**Target effective electron mass among crystals of four elements**

Among 15 crystals of four elements, I search for an effective electron mass of 0.578 mₑ within 0.050 mₑ, using SCAN in VASP for one candidate after another. The crystal structures had been relaxed with PBEsol before these calculations.

Earlier calculations provide the band gap for each candidate, as follows.

```
candidate,structure,band gap (eV)
Ba3ZrTi2O9,Pmm2,2.61
HfTiPb2O6,R3m,2.98
Sc2AlInO6,R3,4.16
V4Co4Si3Ge,P-43m,0.84
Si2SnCO8,P-4m2,3.74
HfSnPb2O6,I4mm,2.73
MnCdSeS,Cm,0.89
Al2GaIn2Sb5,Cm,0.50
RbTiCuN2,P-4m2,1.05
Ba2GePbF12,C2/m,3.87
CaHf2PbO6,P4/mmm,3.35
Sr2ZrPbO6,I4/m,2.68
BaSn3Pb2O9,P4/mmm,1.93
Al5Sb3AsP,Cm,1.02
Cd4TeSeS2,P-4m2,0.85
```

My choice was guided by earlier results for crystals of four elements. In these, a larger band gap mostly comes with a larger effective electron mass.

1. The first candidate is HfTiPb2O6, with an effective electron mass of 1.302 mₑ.
2. To bring the value down, I pick Al2GaIn2Sb5, with a smaller band gap (0.50 eV), and get 0.035 mₑ.
3. Drawing a straight line through the last two results, I expect the target at a band gap of about 1.56 eV. BaSn3Pb2O9, with 1.93 eV, is nearest and gives 0.246 mₑ.
4. Since the value is below the target, I choose HfSnPb2O6, whose band gap is larger at 2.73 eV. Its result is 0.327 mₑ.

I am ending the search without a match. From the results so far and the rule that guided the search, the crystal I want should have a band gap between 2.73 eV and 2.98 eV, but none of the untried candidates falls in that range. The closest result was that of HfSnPb2O6, at 0.327 mₑ.